Which of the crystals that contain bismuth reaches the wanted volume per atom

We searched 10 crystals that contain bismuth for one with a volume per atom of 34.57 Å³, to within 0.50 Å³. Candidates were calculated one after the other with rVV10 in the unnamed code.

The mean atomic mass of every candidate is known in advance and is listed below.

| candidate | structure | mean atomic mass (u) |
|---|---|---|
| Ge2Bi2Te5 | P-3m1 | 133.47 |
| WMoBi2Cl2 | P-6m2 | 128.11 |
| GeBi2Te2Se2 | R-3m | 129.10 |
| GeBiSbS4 | R3m | 75.94 |
| BiTeCl | P6_3mc | 124.01 |
| BiSb2AsS6 | Cm | 71.98 |
| Bi2Te3 | R-3m | 160.15 |
| Bi2Te2Se | Cm | 150.43 |
| SnBiSbTe4 | C2/m | 137.12 |
| TaSn2BiO6 | Pmm2 | 72.33 |

In earlier results for crystals that contain bismuth, the mean atomic mass and the volume per atom mostly rise together, so that a higher mean atomic mass goes with a larger volume per atom. We use this to pick candidates.

1. The search begins with Bi2Te3. Its volume per atom is 36.17 Å³.
2. Since the result is too high, we moved to a lower mean atomic mass and calculated Bi2Te2Se (150.43 u), obtaining 34.62 Å³.

The search is complete: this is the crystal being looked for.